Among 9 crystals of space group I4/mmm, we want one whose net spin moment per atom comes to 1.20 μB, within 0.04 μB. Calculations run one candidate at a time with PBEsol in FLEUR MaX-R8.1. Before these calculations, all structures were relaxed with r2SCAN.

Below is the density of states near the Fermi level of each candidate, as found in earlier calculations.

| candidate | DOS within 0.2 eV of the Fermi level (states/eV per atom) |
|---|---|
| VPb2O4 | 0.3 |
| Sr2VO4 | 0.3 |
| VRh2Sn | 0.9 |
| Ti3Cu4 | 0.5 |
| VCu8 | 0.7 |
| CaCo2As2 | 0.5 |
| TiTa2Cr2C5 | 0.5 |
| Hf2Ru3N5 | 0.6 |
| ThMn2 | 1.4 |

Among crystals of space group I4/mmm, a higher density of states near the Fermi level has mostly gone with a larger net spin moment per atom in earlier results. We use that to guide the choice.

To start, we calculate VCu8 and get 0.28 μB.

That is too low, so a crystal with a higher density of states near the Fermi level is next: ThMn2, whose density of states near the Fermi level is 1.4 states/eV per atom. It gives 1.85 μB.

The value lies above the target, and VRh2Sn, whose density of states near the Fermi level of 0.9 states/eV per atom is lower, is tried next. The result is 0.33 μB.

No candidate left to try has a density of states near the Fermi level between 0.9 states/eV per atom and 1.4 states/eV per atom, which is where the results so far and the search rule place the wanted crystal. The search therefore ends without finding it. For reference, the closest value was 1.85 μB, for ThMn2.